Searching among crystals that contain iridium for a chosen density

To find which of 9 crystals that contain iridium reaches a density of 9.75 g/cm³ within 0.20 g/cm³, candidates are calculated in turn with PBE in VASP. For all candidates, the mean atomic mass is known in advance, as shown below.

| candidate | mean atomic mass (u) |
|---|---|
| Co3Ir (P-6m2) | 92 |
| AgIr (WC type) | 150 |
| CoIr2Si6 (Immm) | 68 |
| CoIr (P4mm) | 126 |
| Al6Co2CuIr3 (P-3m1) | 77 |
| Al4NiIr2Ru (Pmmm) | 82 |
| Ag2PtIr (Pmm2) | 151 |
| Ni3IrSi2 (P-3m1) | 71 |
| Co2Ir (CdI2 type) | 103 |

Previous work on crystals that contain iridium indicates that a higher mean atomic mass usually accompanies a higher density. This relation helps decide which candidate to try next. The first calculation, for CoIr, yields a density of 16.29 g/cm³. The value is above the target. The next candidate therefore has a lower mean atomic mass: CoIr2Si6, at 68 u, gives 7.71 g/cm³. A straight line through the last two results puts the target at a mean atomic mass of about 82 u. Of the candidates left, Al4NiIr2Ru (82 u) comes nearest, and it gave 10.18 g/cm³. Joining the last two results with a straight line points to a mean atomic mass of about 80 u. Among those still untried, Al6Co2CuIr3 (77 u) is nearest, and its result is 9.73 g/cm³. This is the crystal the search was looking for, so no further candidates need to be checked.